I wanted to find the strain along [001] under uniaxial stress at which the volume per atom of BeCdSi2As4 (I-4) reaches 21.21 Å³, within 0.01 Å³, using PBEsol calculations in GPAW. Only the settings -2.25, -1.5, -0.75 and 0 % are open to me for calculations.

The first run, at −2.25 %, gave 21.05 Å³. At this point the result is too low. I know that stretching a crystal usually gives it more volume, so the next setting to try is −1.5 %. It gave 21.10 Å³. The linear estimate from the two latest runs is +0.15 %. Taking the nearest setting, 0 %, I obtained 21.21 Å³. The result lies within the tolerance of the target, so no further runs are needed.